## Finding the biaxial strain in the (001) plane at which TlAgI2 (I4/mcm) attains a chosen minimum direct gap

I sought the biaxial strain in the (001) plane at which the minimum direct gap of TlAgI2 (I4/mcm) reaches 1.230 eV within 0.006 eV, using PBEsol calculations in CP2K. Calculations can be carried out only at the following settings: -1, -0.5, 0, +0.5 and +1 %.

I started the search at 0 %, which gave 1.214 eV. With the result below the target and no direction yet known, I tried −0.5 % next, which gave 1.242 eV. Neither −0.5 % nor 0 % brought the result within the tolerance, although these adjacent settings bracket the target of 1.230 eV. The best of the two is −0.5 %, at 1.242 eV. By linear interpolation, the target would be met at approximately −0.29 %.